We look among 15 crystals of three elements for one with a Young's modulus of 78 GPa, within 2 GPa. The candidates are calculated one after the other with Stillinger-Weber, using LAMMPS.

Earlier calculations give the mean nearest-neighbour distance for every candidate, as set out in the following table.

| candidate | mean nearest-neighbour distance (Å) |
|---|---|
| Hg5Te4Se (Cm) | 2.7338 |
| Zn4TeSe3 (Cm) | 2.4814 |
| Zn4TeS3 (P3m1) | 2.3829 |
| Cd6SeS5 (Cm) | 2.5316 |
| Zn5Hg3S8 (P3m1) | 2.3708 |
| Zn3Cd5Te8 (Cm) | 2.7048 |
| Zn2TeS (P-4m2) | 2.4557 |
| Zn5Te3Se2 (I-4m2) | 2.5444 |
| Zn3TeSe2 (I-4m2) | 2.5007 |
| ZnCdTe2 (P3m1) | 2.6805 |
| Cd4Te3Se (P-4m2) | 2.7446 |
| Zn2CdSe3 (P3m1) | 2.4756 |
| Zn3TeS2 (R3) | 2.4136 |
| Zn5HgSe6 (P3m1) | 2.4645 |
| Hg5Te3Se2 (I-4m2) | 2.7083 |

Since earlier results for crystals of three elements show the Young's modulus mostly to be lower when the mean nearest-neighbour distance is larger, the candidates are chosen with this in mind.

The search begins with Zn3TeS2, for which the calculation gives 94 GPa. The result is above the target. We therefore move to a larger mean nearest-neighbour distance and take Cd6SeS5 (2.5316 Å), which gives 97 GPa. Contrary to the rule of thumb, Cd6SeS5 takes us further from the target. Clearly mean nearest-neighbour distance is not the only factor, and we continue. As the result lies above the target, the next choice is ZnCdTe2, with a larger mean nearest-neighbour distance of 2.6805 Å. It gives 54 GPa. That is too low, so the next candidate is a crystal with a smaller mean nearest-neighbour distance: Zn5Te3Se2, whose mean nearest-neighbour distance is 2.5444 Å. It gives 77 GPa. Zn5Te3Se2 meets the target with 77 GPa, after four runs.